The aim was to identify the biaxial strain in the (010) plane at which FeNi6Pt (Cmcm) has a volume per atom of 11.340 Å³, within 0.020 Å³. To this end, EAM calculations were carried out with LAMMPS. The search is limited to the values -0.75, 0, +0.75 and +1.5 %, at which calculations can be performed.

A value of 11.125 Å³ resulted from the initial run at 0 %.

The value obtained so far was too low. Since stretching a crystal usually gives it more volume, the search moved to +0.75 %, which gave 11.227 Å³.

From a straight line through the two most recent points, the target is expected at about +1.58 %. The run at +1.5 %, the nearest available setting, yielded 11.334 Å³.

At +1.5 %, the value of 11.334 Å³ agrees with the target of 11.340 Å³, so no further runs were needed beyond these three runs.